Our aim is a crystal with a bulk modulus of 137.9 GPa, within 2.0 GPa, among 11 crystals that contain lead. We calculate candidates one after the other with PET-OMat-S+D3(BJ) in UPET 0.3.1.

Earlier calculations give the formation energy for each candidate, as the table lists.

\begin{tabular}{lrr}
\hline
candidate & structure & formation energy (eV/atom) \\
\hline
PbBi6S10 & R-3m & -0.4905 \\
SnPbI4 & P2/m & -0.8875 \\
SnPbI6 & R3 & -0.7627 \\
BaPb2P2 & P-3m1 & -0.3441 \\
CsNaPb2Cl6 & P4/mmm & -1.6112 \\
CsRbPb2Cl6 & Pmn2\_1 & -1.7891 \\
MgPbN2 & R-3m & 0.0566 \\
HgPbTe2 & R3m & -0.0482 \\
PbBi6Se10 & R-3m & -0.4153 \\
Ga2CdPbAs4 & I-42m & -0.0651 \\
MgPb3I8 & P2/m & -1.0393 \\
\hline
\end{tabular}

For crystals that contain lead, earlier results show that the bulk modulus mostly rises with the formation energy, with a higher formation energy giving a higher bulk modulus. This steers the search. We start with BaPb2P2, which gives 38.0 GPa. We are below the target and move to a higher formation energy: HgPbTe2, at -0.0482 eV/atom, yields 19.8 GPa. The result for HgPbTe2 moves away from the target, against the rule of thumb, so formation energy does not decide everything. We continue the search. To bring the value up, we take MgPbN2, a crystal with a higher formation energy of 0.0566 eV/atom. The result is 139.0 GPa. The result identifies this crystal as the one sought, which completes the search.